## A survey of crystals that contain nickel for a prescribed density

The search covers 12 crystals that contain nickel, of which one with a density of 6.90 g/cm³, to within 0.10 g/cm³, is required. Each candidate is calculated individually with PBE in CP2K. The mean atomic mass of each candidate, already known, is listed in the following table.

```
candidate           mean atomic mass (u)
Ni2NCl (P4_2)                         42
Hf2NiCu (Amm2)                       120
Al2NiRu (P4/mmm)                      53
CoNiSi2Ge2 (P4mm)                     53
NbNiCu2 (F-43m)                       70
TiNiSi2 (P4/mmm)                      41
CoNi3Si2Ge2 (Pm)                      55
NiMoSi2 (Pmn2_1)                      53
Ti2Ni3PtSi2 (Pm)                      65
Al4Ni2PtRu (R-3m)                     65
Al4Ni3 (Cm)                           41
Al8NiCuW2 (P4/mmm)                    59
```

In earlier results for crystals that contain nickel, the mean atomic mass and the density mostly rise together, those with a higher mean atomic mass having a higher density. This serves as a guide to the choice. For Ni2NCl, the first candidate, the calculation yields 4.74 g/cm³. The result lies below the target. A candidate with a higher mean atomic mass is therefore selected, namely Ti2Ni3PtSi2, at 65 u, and its calculation yields 8.22 g/cm³. A linear estimate from the last two results suggests a mean atomic mass of roughly 56 u. Among the candidates left, CoNi3Si2Ge2 (55 u) is nearest, and its calculation yields 7.03 g/cm³. Being too high, this value points to a crystal with a lower mean atomic mass. Al2NiRu, with 53 u, is calculated next and gives 6.85 g/cm³. This crystal is therefore the one sought, and the search ends.